For CoCuAu2Sn4 (P2/m), we search for the strain along [001] under uniaxial stress at which the density equals 10.314 g/cm³ within 0.004 g/cm³. All runs use r2SCAN in VASP. Only -0.75, 0, +0.75 and +1.5 % are available as settings for the runs.

We begin with +1.5 %. The result is 10.290 g/cm³. The current result is too low. We use the fact that stretching a crystal usually lowers its density and choose +0.75 % as the next setting. This run gives 10.316 g/cm³. That is close enough to the target 10.314 g/cm³, and the search ends. It takes two runs in total.